A hunt through films with (11-20) faces for a given electron affinity

Candidate by candidate, RPBE calculations in GPAW test 9 films with (11-20) faces for an electron affinity within 0.06 eV of 3.77 eV. Before these calculations, PBEsol relaxes the crystal structures. Each candidate's band gap comes from earlier calculations and appears in the table below.

| candidate | crystal structure | film | band gap (eV) |
|---|---|---|---|
| ZnCdTe2(11-20) | R3m | 8.9 Å | 1.800 |
| Hg2SeS(11-20) | P3m1 | 6.4 Å | 1.302 |
| GaBP2(11-20) | P3m1 | 7.0 Å | 1.034 |
| Sn2PbTe2Se(11-20) | P3m1 | 6.6 Å | 0.373 |
| ScInN2(11-20) | – | 7 Å, Sc at the surface | 1.427 |
| AlN(11-20) | P6_3/mmc | 9.9 Å | 2.111 |
| In2SbAs(11-20) | P3m1 | 8.9 Å | 1.048 |
| YScIn2N4(11-20) | – | 7 Å, Y at the surface | 1.264 |
| GaInAsN(11-20) | P3m1 | 5.4 Å | 0.253 |

For films with (11-20) faces, earlier results link the two properties in opposite directions: where the band gap is larger, the electron affinity is mostly smaller. That pattern steers the search.

1. For Sn2PbTe2Se(11-20), the first candidate, the calculation returns 3.88 eV.
2. Too high. We turn to In2SbAs(11-20), whose band gap is larger at 1.048 eV, and obtain 3.77 eV.

That matches the target of 3.77 eV, and the search ends after two runs.